## Biaxial strain in the (100) plane as a handle on the mean nearest-neighbour distance of Ti2TaPd3Ge3 (Amm2)

Here's the question: at which biaxial strain in the (100) plane does the mean nearest-neighbour distance of Ti2TaPd3Ge3 (Amm2) reach 2.554 Å, to within 0.003 Å? We answer it with r2SCAN calculations in VASP 6.6.1. Here the choice is fixed in advance: a run is possible at -1.5, 0, +1.5 and +3 % and at no other setting.

The first run, at +1.5 %, gives 2.570 Å. Here is the reasoning. The value is too high, and stretching a crystal usually moves its atoms apart. Following that, we pick 0 % and get 2.552 Å.

Close enough to 2.554 Å, and the search ends after two runs. Between the runs, an interpolation puts exactly 2.554 Å at about +0.17 %.